### Screening crystals of three elements for a target minimum direct gap

This workflow searches 10 crystals of three elements for one whose minimum direct gap equals 1.667 eV to within 0.100 eV, calculating candidates one after another with r2SCAN in VASP 6.6.1. A prior relaxation with PBEsol provided the crystal structures on which these calculations are based.

The table below gives the mean atomic mass of each candidate, which is available before the search begins.

<table>
<tr><th>candidate</th><th>structure</th><th>mean atomic mass (u)</th></tr>
<tr><td>TiSi3O8</td><td>C2/m</td><td>21.7</td></tr>
<tr><td>SnSiO4</td><td>I4_1md</td><td>35.1</td></tr>
<tr><td>InAlSb2</td><td>P3m1</td><td>96.3</td></tr>
<tr><td>TiSi3C4</td><td>P3m1</td><td>22.5</td></tr>
<tr><td>MgSiO3</td><td>R32</td><td>20.1</td></tr>
<tr><td>ZrTiS4</td><td>P2_1/m</td><td>44.6</td></tr>
<tr><td>AlIn5As6</td><td>P-4m2</td><td>87.6</td></tr>
<tr><td>MgZn5O6</td><td>Cm</td><td>37.3</td></tr>
<tr><td>K2NiF6</td><td>Fm-3m</td><td>27.9</td></tr>
<tr><td>Si3Ge4Sn</td><td>Amm2</td><td>61.7</td></tr>
</table>

For crystals of three elements, a higher mean atomic mass has mostly been found together with a smaller minimum direct gap in earlier results. The search uses this to decide which candidate to calculate next.

Beginning with K2NiF6, the workflow obtains a minimum direct gap of 2.371 eV.

With the last result too high, MgZn5O6 is chosen next for its higher mean atomic mass of 37.3 u. Its calculation gives 1.600 eV.

Since the result lies within the tolerance around the target of 1.667 eV, this crystal is the one sought, and the search is complete.